Locating a prescribed volume per atom within crystals with the rock-salt structure

This section searches 12 crystals with the rock-salt structure for a volume per atom of 7.0 Å³, with a tolerance of 0.8 Å³. The calculations use MACE-MPA-0 in MACE and proceed candidate by candidate. The candidates and their known mean atomic masses appear in the table.

```
candidate,mean atomic mass (u)
YN,51.5
SnSe,98.8
CrC,32.0
CuSe,71.3
CsF,76.0
NiH,29.9
NaBr,51.4
AsSe,76.9
SnN,66.4
CdTe,120.0
YAs,81.9
BiSe,144.0
```

Earlier work on crystals with the rock-salt structure shows a common tendency. Those with the higher mean atomic mass mostly also have the larger volume per atom. The next candidate is chosen with this in mind.

A first calculation for YAs gives a volume per atom of 24.9 Å³.

This is too high, so a crystal with a lower mean atomic mass comes next. It is NiH, with a mean atomic mass of 29.9 u, and it gives 6.5 Å³.

This meets the target of 7.0 Å³ within the tolerance. The crystal sought has been found after two runs.